# Screening films that contain iridium for a wanted density of states near the Fermi level

We have 12 films that contain iridium and want the one whose density of states near the Fermi level is 0.610 states/eV per atom, within 0.050 states/eV per atom. Each candidate gets its own PBE calculation in VASP 6.6.1, one after another. Here is the mean nearest-neighbour distance for each candidate, taken from earlier calculations:

```
candidate           crystal structure                     film  mean nearest-neighbour distance (Å)
CoNi2IrSi4(010)                     –  12 Å, Co at the surface                                2.300
Ir2P(111)                antifluorite                    9.7 Å                                2.397
CoIrRu(100)                      Imm2                    5.4 Å                                2.506
Al9Ir2(001)                    P2_1/c                    4.4 Å                                2.458
TiIrSi2(100)                   Pmn2_1                    7.9 Å                                2.450
Co3Ni2RhIr2(100)                    –  10 Å, Rh at the surface                                2.500
GaIr2Pb(11-20)                  P-6m2                    7.9 Å                                2.554
AgIrRu2(110)                     Pmmm                    4.5 Å                                2.577
MgMn2Ir(100)                     Ama2                    4.5 Å                                2.590
CoIrSi4(101)                   P4/mmm                   12.8 Å                                2.307
Al6Co2CuIr3(10-10)              P-3m1                   10.9 Å                                2.494
Ni2AuIr(110)                     Pmmm                    6.5 Å                                2.552
```

Among earlier results for films that contain iridium, those with a larger mean nearest-neighbour distance mostly have a higher density of states near the Fermi level, so that is what guides the choice here.

We start with Ni2AuIr(110), and its density of states near the Fermi level comes out as 1.535 states/eV per atom. We're above the target, so we pick Ir2P(111), whose mean nearest-neighbour distance of 2.397 Å is smaller. That gives 0.335 states/eV per atom. Drawing a straight line through the last two points, the target should sit near a mean nearest-neighbour distance of 2.433 Å. The closest remaining candidate is TiIrSi2(100), at 2.450 Å, which gives 0.585 states/eV per atom. That settles it: this crystal is the one we were looking for.